The aim is a minimum direct gap of 2.163 eV for Ga2O3 (C2/m), within 0.007 eV. The strain along [010] under uniaxial stress required is searched for with PBEsol in Quantum ESPRESSO. No settings other than 0, +1, +2 and +3 % were considered in the runs.

A first run at 0 % gives 2.258 eV. The first run was made at the extreme setting and gave a value that is too high, so only settings on one side remain. The next run, at +1 %, gives 2.212 eV. A linear estimate from the last two runs places the target at about +2.1 %, so the nearest available setting, +2 %, is used. It gives 2.165 eV. The target of 2.163 eV is met within the tolerance, and the search is stopped.